We want the biaxial strain in the (111) plane at which Li3Sb (Fm-3m) has a strain normal to the plane of 0.070 %. A deviation of up to 0.004 % is acceptable. The calculations use PBEsol in GPAW. Runs are available only at -2.4, -1.2, +1.2 and +2.4 %.

The starting point is −1.2 %. There the value is 0.028 %.

So far the value is too low. We know that a crystal that is stretched in a plane usually gets thinner across it. The search therefore moves to −2.4 %. The result is 0.072 %.

The target was 0.070 %. This result lies within the tolerance, so we stop after two runs.